YB2 (P6/mmm): adjusting share of B replaced by C to reach a given density of states near the Fermi level

Using CP2K at the PBE level, we searched for the share of B replaced by C giving YB2 (P6/mmm) a density of states near the Fermi level of 0.246 states/eV per atom, within 0.004 states/eV per atom. Before the calculations, the structures were relaxed using r2SCAN. The settings open to us are limited to 0, 6.25, 12.5 and 25 %.

Starting at 6.25 %, we obtain 0.309 states/eV per atom.
The value lies above the target, so a second point at 0 % was calculated to fix the direction. It gives 0.335 states/eV per atom.
From the last two runs, a linear estimate gives roughly 21.4 %. The run at 25 %, the closest available, yields 0.249 states/eV per atom.
That meets the tolerance, and the search finishes after three runs.